Worked example: the shear strain between [100] and [010] at which Nb2Co2CuAg (Pmma) reaches a given mean nearest-neighbour distance

At what shear strain between [100] and [010] does the mean nearest-neighbour distance of Nb2Co2CuAg (Pmma) reach 2.4754 Å, to within 0.0008 Å? We answer this with calculations using PBEsol in the unnamed code. It should be borne in mind that the computations are limited to 0, +1.5, +3 and +4.5 %.

A first calculation at 0 % yields 2.4913 Å. The opening run, at an extreme setting, gave too high a value. That leaves settings on a single side. Next is +3 %, with a result of 2.4815 Å. A linear estimate from the last two runs puts the target at roughly +4.9 %. The nearest setting we can use is +4.5 %, and there the result is 2.4756 Å. That result is close enough to the target of 2.4754 Å, and the search ends after three runs.